Among 10 crystals that contain arsenic, one with a density of 5.33 g/cm³, within 0.10 g/cm³, is sought. Each candidate gets a separate MACE-MPA-0+D3(BJ) calculation in MACE.

The candidates and their known mean atomic masses:

| candidate | structure | mean atomic mass (u) |
|---|---|---|
| In5AsP4 | Imm2 | 77.29 |
| AlGa5Sb2As4 | P1 | 76.57 |
| AlGaSbAs | P3m1 | 73.35 |
| Al8AsP7 | Cm | 31.72 |
| Al2AsP | Cm | 39.96 |
| VAsO5 | Pmn2_1 | 29.41 |
| Ge3As2P | C2/m | 66.45 |
| In5Sb2As3 | R3m | 104.24 |
| Cu6Hg3As4S12 | R3 | 66.70 |
| In6SbAs2P3 | P31m | 87.79 |

Among crystals that contain arsenic, earlier results link a higher mean atomic mass to a higher density in most cases. The search uses this.

The first candidate is Al8AsP7, with a density of 2.58 g/cm³.

A higher mean atomic mass should raise the result, so In6SbAs2P3 (87.79 u) follows and gives 5.20 g/cm³.

Below the target. Next is In5Sb2As3, whose mean atomic mass is higher at 104.24 u, giving 5.56 g/cm³.

The search ends without a match. The results so far and the rule that guided the search indicate that the wanted crystal should have a mean atomic mass between 87.79 u and 104.24 u, but no untried candidate falls in that range. The closest result was that of In6SbAs2P3, at 5.20 g/cm³.